We search 11 crystals that contain selenium for a minimum direct gap of 1.36 eV within 0.09 eV, running HSE06 in VASP for one candidate after another. All calculations start from structures relaxed with PBE.

The table below lists the known mean atomic mass for every candidate.

```
candidate           mean atomic mass (u)
Ge3TeSeS (Cm)                         76
Mg3Te2Se (P3m1)                       68
NaYbSe2 (R-3m)                        88
CaLa4HgSe8 (I-4)                     102
Pb5Se4S (Immm)                       138
Cd3TeSeS (Imm2)                       96
Sr4ScNbSe8 (C2/m)                     80
CdHg2Se3 (P3m1)                      125
Zn3Hg5SeS7 (P3m1)                     94
NaMn2InSe4 (I-42m)                    70
Zn2Cd2SeS3 (Pm)                       66
```

For crystals that contain selenium, earlier results link a higher mean atomic mass to a smaller minimum direct gap in most cases. This trend guides which candidate is tried next.

For NaYbSe2, the first candidate, the calculated minimum direct gap is 3.93 eV.

That is too high, so a crystal with a higher mean atomic mass comes next: Pb5Se4S, with a mean atomic mass of 138 u. It gives 0.90 eV.

From a linear estimate, the target lies at a mean atomic mass of about 130 u. Among the candidates left, CdHg2Se3 is closest with 125 u, giving 0.21 eV.

For CdHg2Se3, the result moved the wrong way. The mean atomic mass is evidently not the only factor. Since the value is too low, we choose CaLa4HgSe8, whose mean atomic mass is lower at 102 u. The result is 1.18 eV.

A linear estimate from the last two results points to a mean atomic mass near 98 u. The closest remaining candidate is Cd3TeSeS, at 96 u, with a result of 1.30 eV.

This crystal meets the target of 1.36 eV within tolerance, so the search stops.